**Finding a crystal with a chosen ionisation energy among films that contain oxygen**

Among 10 films that contain oxygen, one with an ionisation energy of 4.877 eV is sought. The tolerance is 0.100 eV. Calculations run one by one with the unnamed plane-wave code and r2SCAN+D3(BJ)-ATM.

The table below lists one value per candidate. That value is the mean nearest-neighbour distance, taken from earlier calculations.

| candidate | crystal structure | film | mean nearest-neighbour distance (Å) |
|---|---|---|---|
| SiGeN2O(001) | P2_1 | 9.6 Å | 1.691 |
| ScVO4(001) | I4_1/a | 7.9 Å | 1.784 |
| HfO2(100) | P4_2/nmc | 19.7 Å | 2.042 |
| MgZn2O3(11-20) | P3m1 | 6.5 Å | 1.896 |
| Mg4VO5(001) | I4/m | 6.4 Å | 2.084 |
| SiGeO4(010) | P2_1/c | 8.7 Å | 1.756 |
| MoO2(311) | fluorite | 8.9 Å | 1.996 |
| La2O3(0001) | P-3m1 | 6.2 Å | 2.423 |
| KSrCO3F(11-20) | P-6m2 | 7.8 Å | 1.821 |
| BiVO4(101) | I4_1/a | 14.0 Å | 1.798 |

For films that contain oxygen, the mean nearest-neighbour distance and the ionisation energy tend to move in opposite directions. A larger mean nearest-neighbour distance usually means a lower ionisation energy. The search uses this pattern.

The calculation for BiVO4(101) comes first. Its ionisation energy is 6.240 eV. The target is lower. Hence MoO2(311) is tried, whose mean nearest-neighbour distance is larger at 1.996 Å. Its value is 4.897 eV. This is the crystal sought. The search stops after two runs.